Which of the point defects in crystals that contain selenium has the wanted change in volume per atom

The task is to find, among 9 point defects in crystals that contain selenium, one with a change in volume per atom of 1.264 %, give or take 0.100 %. Each candidate is calculated in turn with PET-OMat-S+D3(BJ) in UPET. For each candidate, the distance to the site's neighbours comes from earlier calculations. They are listed below.

```
candidate,crystal structure,defect,mean distance to neighbours (Å)
BiSb3Te5Se,R3m,"P-doped, cell of 30 atoms",2.660
WSe2,P6_3/mmc,"Bi-doped, cell of 24 atoms",2.848
ZrSeS,P3m1,"I-doped, cell of 27 atoms",2.961
W2Mo2SeS7,Cm,"Sb-doped, cell of 24 atoms",2.762
Ga3InSe4,P3m1,"Cd-doped, cell of 48 atoms",2.622
TiSn2Se5S,P3m1,"Cl-doped, cell of 36 atoms",2.759
In2SeS,Pm,"As-doped, cell of 32 atoms",2.607
W2TeSe3,Pmn2_1,16.7% I,2.796
WMo3Se7S,P3m1,"Bi-doped, cell of 36 atoms",2.852
```

Past calculations on point defects in crystals that contain selenium point to a trend. A larger distance to the site's neighbours mostly comes with a larger change in volume per atom. This guides the choice of candidates.

The search opens with Cl-doped TiSn2Se5S. Its change in volume per atom is −0.470 %. The result falls short. We turn to a crystal with a larger distance to the site's neighbours: Bi-doped WMo3Se7S, at 2.852 Å. Its result is 1.276 %. The result falls within the tolerance. This is the crystal the search set out to find.